For WMoN (I4_1md), which strain along [110] under uniaxial stress brings the volume per atom to 11.962 Å³, within 0.007 Å³? We calculate it with PET-MAD-S 1.6, using UPET. The available runs are at -2, -1, 0, +1 and +2 % only.

At 0 % the result is 11.993 Å³. We are too high at the moment. We know that stretching a crystal usually gives it more volume. That points to -2 %, which gives 11.926 Å³. Drawing a line through the last two points puts the target near -0.9 %. We take -1 %, the closest option, and get 11.960 Å³. That lands within the tolerance around the target 11.962 Å³, and we stop.

Here are all of those runs together, in the order we ran them.

```
strain (%),volume per atom (Å³)
0,11.993
-2,11.926
-1,11.960
```